This memo records a search for the pressure at which PdPb2 (I4/mcm) has a mean nearest-neighbour distance of 2.9251 Å, within 0.0010 Å, using PBEsol in Quantum ESPRESSO 7.5. Only the settings 0, 0.5, 1 and 1.5 GPa can be run.

Starting at 0 GPa, the calculation gives 2.9395 Å. The current value is too high. Since pressure usually brings the atoms closer together, the next run uses 0.5 GPa. It gives 2.9337 Å. The last step went in the right direction but not far enough. The next run is at 1.5 GPa, further on. It gives 2.9224 Å. The target lies between the results at 0.5 GPa and 1.5 GPa, so the next run is at 1 GPa, between the two. It gives 2.9279 Å. The results for the adjacent settings 1 GPa and 1.5 GPa enclose 2.9251 Å, yet each lies outside the tolerance. The closest result belongs to 1.5 GPa and amounts to 2.9224 Å. Joining the two results by a straight line gives an estimate of about 1.25 GPa for the target.